We search 9 crystals that contain magnesium for a linear thermal expansion coefficient at 300 K of 24.0 ×10⁻⁶/K, within 0.7 ×10⁻⁶/K, calculating one candidate at a time with PBEsol in VASP. The table below collects the formation energy of each candidate, as earlier calculations give it.

```json
[
  {"candidate": "MgCdO2", "structure": "P4/mmm", "formation energy (eV/atom)": -1.815},
  {"candidate": "MgCd2S3", "structure": "Imm2", "formation energy (eV/atom)": -0.884},
  {"candidate": "Mg2FeH6", "structure": "Fm-3m", "formation energy (eV/atom)": -0.382},
  {"candidate": "Mg5Cd", "structure": "P-62m", "formation energy (eV/atom)": -0.049},
  {"candidate": "MgCuPdSn", "structure": "F-43m", "formation energy (eV/atom)": -0.402},
  {"candidate": "Mg8SiPb3", "structure": "Pm-3m", "formation energy (eV/atom)": -0.090},
  {"candidate": "MgCdSeS", "structure": "P3m1", "formation energy (eV/atom)": -0.934},
  {"candidate": "Mg3As2", "structure": "P-3m1", "formation energy (eV/atom)": -0.606},
  {"candidate": "MgBeSe2", "structure": "P3m1", "formation energy (eV/atom)": -0.905}
]
```

We lean on a trend from earlier results. In crystals that contain magnesium, the ones with a higher formation energy mostly show a larger linear thermal expansion coefficient at 300 K, and that tells us where to look.

Our first calculation, for Mg3As2, gives a linear thermal expansion coefficient at 300 K of 16.8 ×10⁻⁶/K. Too low. We move to a higher formation energy and take Mg8SiPb3, whose formation energy is −0.090 eV/atom. It gives 17.5 ×10⁻⁶/K. That is too low, so we pick a crystal with a higher formation energy: Mg5Cd, at −0.049 eV/atom, which gives 24.2 ×10⁻⁶/K. This crystal meets 24.0 ×10⁻⁶/K, and we need to look no further.